To find which of 12 point defects in crystals that contain gallium has a defect formation energy of 2.30 eV within 0.20 eV, calculations with PET-OMat-S in UPET were carried out candidate by candidate.

The maximum shift of a host atom of each candidate, as known from earlier calculations, is listed in the following table.

```
candidate   crystal structure                                                                      defect  max. shift of a host atom (Å)
AlGaPN                    R3m                                          Ga-on-P antisite, cell of 28 atoms                            0.2
GaInAs2                   R3m                                 As vacancy (next to 4 In), cell of 31 atoms                            0.3
Ga2SeS                      –                                   S-on-Se antisite, sheet, cell of 32 atoms                            0.0
Al2Ga3AsP4                 Cm                            Ga-on-P antisite (site 3 of 4), cell of 30 atoms                            0.2
YGa2N3                   P3m1                                  Ga vacancy (site 1 of 2), cell of 23 atoms                            0.3
AlGaInP3                 P3m1                         P vacancy (next to 3 Al and 1 Ga), cell of 35 atoms                            0.3
Ga2TeSe                     –                                  Ga-on-Se antisite, sheet, cell of 36 atoms                            0.2
ScAl2GaO6                  R3                                            H interstitial, cell of 41 atoms                            0.2
Mg2GaIr4Sb               R-3m                                         Mg-on-Sb antisite, cell of 32 atoms                            0.1
GaAs                    I-4m2  Ga-on-As antisite, −2% biaxial strain in the (001) plane, cell of 32 atoms                            0.1
AlGaSbAs                 P3m1                                         As-on-Sb antisite, cell of 36 atoms                            0.1
AlGa4As4P                  Cm                           Al-on-Ga antisite (site 2 of 4), cell of 30 atoms                            0.0
```

For point defects in crystals that contain gallium, earlier results indicate that the defect formation energy is mostly higher where the maximum shift of a host atom is larger. This was taken into account when the candidates were chosen.

First, the As-on-Sb antisite in AlGaSbAs was calculated, yielding a defect formation energy of −0.66 eV.

Too low a result led to the choice of a crystal with a larger maximum shift of a host atom, namely the Ga-on-P antisite in AlGaPN (0.2 Å), which yielded 2.27 eV.

This crystal is thus the one that was looked for, and no further candidates were calculated.